We look among 11 crystals of space group C2 for one whose band gap is 0.7 eV, to within 0.1 eV. Each candidate is calculated separately with PBEsol in the unnamed code.

Here is the formation energy of each candidate, known from earlier calculations:

| candidate | formation energy (eV/atom) |
|---|---|
| K2Ag2SiGeO6 | -1.559 |
| Ga9Pb | 0.035 |
| Cs2Ag2SiGeO6 | -1.563 |
| Te11Se | 0.002 |
| MgZn3Se2S2 | -0.878 |
| Al3InSb2As2 | -0.228 |
| In2Ag2TeSe3 | -0.327 |
| ZnAu2SiSe2S2 | -0.281 |
| Ga4Cu2P2SeS3 | -0.508 |
| Ca3Mg3N4 | -0.757 |
| Rb2Ag2SiGeO6 | -1.550 |

Earlier results on crystals of space group C2 link the two properties. Where the formation energy is higher, the band gap is mostly smaller, and this guides which candidate to try.

The first crystal calculated is Ga9Pb. Result: 0.0 eV. The value falls short. A lower formation energy should help, so Ga4Cu2P2SeS3, at -0.508 eV/atom. It gives 0.4 eV. Linear estimate from the last two results: a formation energy of about -0.915 eV/atom. The closest remaining candidate is MgZn3Se2S2 (-0.878 eV/atom). Result: 1.9 eV. On a straight line through the last two points, the target needs a formation energy of roughly -0.582 eV/atom. Nearest among those left: Ca3Mg3N4, at -0.757 eV/atom. It gives 0.7 eV. That fits, so the search stops with this crystal after four runs.